This search asks which strain along [110] under uniaxial stress gives ScInN2 (P4/mmm) a minimum direct gap of 0.916 eV, within 0.008 eV. The calculations are done with LDA in SIESTA. Runs can be done at 0, +1.2, +2.4 and +3.6 %, but not at any setting in between or beyond.

The first run, at 0 %, gives 0.967 eV.

The value from the first run, taken at one end of the settings, is too high. Settings on one side are all that is left to try. Next comes +2.4 %, giving 0.858 eV.

A linear estimate from the last two runs points to about +1.1 %. We use +1.2 %, the nearest setting we can run, and obtain 0.915 eV.

That meets the target: at +1.2 % the result is 0.915 eV, after three runs in total.